We search 14 crystals that contain scandium for one with an effective hole mass of 1.506 mₑ. A deviation of up to 0.070 mₑ is accepted. Each candidate is calculated in turn with r2SCAN+D3(BJ) in the unnamed plane-wave code.

For each candidate, earlier calculations provide the band gap. The table collects these values.

| candidate | structure | band gap (eV) |
|---|---|---|
| ScGaIn2O6 | R3 | 3.13 |
| ScSbTe2Se | R3m | 1.13 |
| ScNbS4 | I-4 | 2.01 |
| ScTaO4 | P-4m2 | 3.07 |
| ScGaAu2S4 | P-3m1 | 1.19 |
| LaScO3 | P-6m2 | 1.96 |
| ScGaN2 | P3m1 | 2.66 |
| ScAgO2 | R-3m | 2.53 |
| Sc3Ga2InN6 | R3 | 2.27 |
| ScAlTe3 | P3m1 | 0.60 |
| YScGaN3 | P3m1 | 1.17 |
| BaScIO2 | Cmcm | 3.55 |
| LaScAl2O6 | P-3m1 | 3.98 |
| ScSiSe3 | P-31m | 1.39 |

Among crystals that contain scandium, a larger band gap mostly goes with a larger effective hole mass. Earlier results show this. We use it to choose the next candidate.

1. The first crystal tried is ScAlTe3. The result is 0.525 mₑ.
2. The value is too low. We therefore choose a crystal with a larger band gap. That crystal is LaScO3, with 1.96 eV. It gives 1.541 mₑ.

This value is close enough to 1.506 mₑ. The search is complete after two runs.